Locating the biaxial strain in the (0001) plane at which BN (wurtzite) attains a required maximum zone-centre phonon frequency without LO shift

We sought the biaxial strain in the (0001) plane at which the maximum zone-centre phonon frequency without LO shift of BN (wurtzite) reaches 1108 cm⁻¹, within 1 cm⁻¹, using PBE calculations in Quantum ESPRESSO. Runs are available at 0, +0.5, +1 and +1.5 % and at no other settings.

We began at 0 %, which yields 1114 cm⁻¹.

Since the first run was made at an extreme setting and the value obtained was too high, the remaining settings all lie on one side. Of these, +1 % is the next, and it gives 1102 cm⁻¹.

A straight line through the last two runs reaches the target at about +0.50 %. The nearest available setting is +0.5 %, which gives 1108 cm⁻¹.

This meets the target within the tolerance, and the search is therefore complete.